### A crystal with a set band gap, sought among crystals of space group Cm

Which of 11 crystals of space group Cm has a band gap of 1.3 eV, to within 0.1 eV? To answer this, the band gap is calculated for one candidate at a time, with HSE06@PBE in GPAW. The geometries were not relaxed with the method used here but beforehand with PBE. The table below gives the mean atomic mass of each candidate, which is known in advance.

| candidate | mean atomic mass (u) |
|---|---|
| Mg3Zn5Te8 | 88.8 |
| Mg3Zn5O8 | 33.0 |
| Na3Ag3Au2Se4 | 91.9 |
| Cd6Te3Se2S | 103.9 |
| Al3GaIn2P6 | 47.2 |
| Mg3Zn2Cd3Se3S5 | 58.6 |
| Al2SbAs | 62.7 |
| GaIn3P4 | 67.3 |
| AlGa7As5P3 | 61.4 |
| MgIn2Cd2SiO8 | 45.3 |
| Al2GaN3 | 27.6 |

Within crystals of space group Cm, earlier calculations suggest that a higher mean atomic mass usually comes with a smaller band gap. That tendency guides which candidate is tried next.

The first candidate is Mg3Zn5O8, whose band gap comes out as 3.4 eV. Since the value exceeds the target, the next candidate should have a higher mean atomic mass. This is Na3Ag3Au2Se4, at 91.9 u, which yields 1.3 eV. This crystal meets the requirement, and the search is complete.